Which number of layers gives WSeS (P-3m1) a band gap of 1.45 eV, within 0.03 eV? We answer this with HSE06@PBE calculations in GPAW. All structures here are relaxed beforehand with r2SCAN+D3(BJ). Here the calculation accepts only a few settings, namely 1, 2, 3 and 4 layers.

We begin at 3 layers, which gives 1.51 eV. Too high. With only one run we lack a direction, so we calculate at 1 layer and find 2.23 eV. The value drifts the wrong way, so we switch to the other side with 4 layers and obtain 1.44 eV. We are now within the tolerance, so no further run is needed. The search takes three runs in total.